### Pressure required for a target mean nearest-neighbour distance in Ni2SiGe (Heusler)

Calculations with MACE-MPA-0 in MACE 0.3.16 were used to find the pressure at which the mean nearest-neighbour distance of Ni2SiGe (Heusler) came to 2.4549 Å, to within 0.0030 Å. Runs were available for 0, 4, 8 and 12 GPa, and only for these.

The search began at 0 GPa, which gave 2.5122 Å. The value so far was too high. Because pressure usually brings the atoms closer together, the next run used 4 GPa, which gave 2.4899 Å. A straight line through the last two runs reached the target at about 10.3 GPa. The nearest available setting was 12 GPa, which gave 2.4542 Å. Since this met the target within the tolerance, the search was complete after three runs.